Finding the right biaxial strain in the (001) plane for a target volume per atom in KN3 (I4/mcm)

For KN3 (I4/mcm), I searched for the biaxial strain in the (001) plane that sets its volume per atom to 27.68 Å³, within 0.08 Å³, using PBEsol in VASP 6.6.1. Only the following settings could be computed: -1.5, -0.75, 0, +0.75 and +1.5 %.

I started at 0 % and got 28.59 Å³. So far the value was too high. It is well established that stretching a crystal usually gives it more volume, so the next setting to try was -0.75 %, and it gave 28.15 Å³. The linear estimate from the last two runs is about -1.55 %. The nearest setting I can use is -1.5 %, which gives 27.73 Å³. That is close enough to the target of 27.68 Å³, so the search ends after three runs.